We look for the biaxial strain in the (001) plane that gives Fe3Co3Pt2 (P-4m2) a volume per atom of 12.73 Å³, within 0.01 Å³. Each run is a PBE calculation in VASP 6.6.1. The available settings are -1, -0.5, 0, +0.5 and +1 %. No other values can be used.

The search starts at 0 %, with a result of 12.63 Å³.

The current value is too low. Because stretching a crystal usually gives it more volume, the next setting is +1 %. This run gives 12.73 Å³.

The result is within the tolerance. The search is done.